The aim is to find the biaxial strain in the (10-10) plane at which InAs (wurtzite) has a volume per atom of 28.10 Å³ (tolerance 0.03 Å³). Calculations were run with GFN1-xTB in tblite. The available settings are limited to -0.8, 0, +0.8 and +1.6 %.

Starting at +0.8 %, the value obtained is 28.31 Å³.

The value so far is too high. Since stretching a crystal usually gives it more volume, the next run used -0.8 %, which gave 27.90 Å³.

The last two runs, joined by a straight line, point to about -0.02 %. Taking the nearest available setting, 0 %, gives 28.11 Å³.

That lies close enough to 28.10 Å³, and the search stops after three runs.

Below is a complete list of the runs described in this section, in chronological order.

```
strain (%)  volume per atom (Å³)
0.8                        28.31
-0.8                       27.90
0                          28.11
```